This section searches 12 crystals of space group Cm for a band gap of 4.91 eV within 0.20 eV. Each candidate is calculated in turn with HSE03 in VASP 6.6.1. The calculations start from crystal structures relaxed with r2SCAN. Each candidate comes with a known mean atomic mass, collected in the table below.

```
candidate,mean atomic mass (u)
Ge2Sb2Te4Se,108.68
Mg2Ge2Te3S3,67.28
ScInO3,41.55
ScAl3N4,22.74
ScGaO3,32.54
Al4SbN3,33.96
Ba2SrTi3O9,43.32
YSc4InN6,38.97
ZnHg3Se2S2,111.15
Y2AlIn3N6,52.77
Mg2SiSnO6,29.14
ScAlO3,23.99
```

Earlier results establish a rule that holds for crystals of space group Cm: as the mean atomic mass rises, the band gap mostly falls. This rule steers the search.

Our first calculation, for Mg2SiSnO6, gives a band gap of 3.66 eV. The value falls short of the target, so we move to ScAl3N4, whose mean atomic mass of 22.74 u is lower. It gives 4.78 eV. The result matches the target within the tolerance, which identifies this crystal as the one sought.